**A prescribed uniaxial stress for ZrHfTiN3 (P3m1) and the strain along [0001] under uniaxial stress required to reach it**

Calculations with PET-MAD-S 1.6, performed with UPET, are used to establish at which strain along [0001] under uniaxial stress the uniaxial stress of ZrHfTiN3 (P3m1) comes to -2.535 GPa within 0.600 GPa. The settings open to calculation are restricted to -2, -1, +1 and +2 %.

The search is begun at +1 %, where 2.753 GPa is obtained. The value obtained so far is too high. Since more stretching needs more tensile stress, the next run is made at -1 %, which gives -2.784 GPa. This is within the tolerance, and the search ends. Interpolated between the runs, the setting for exactly -2.535 GPa is about -0.91 %.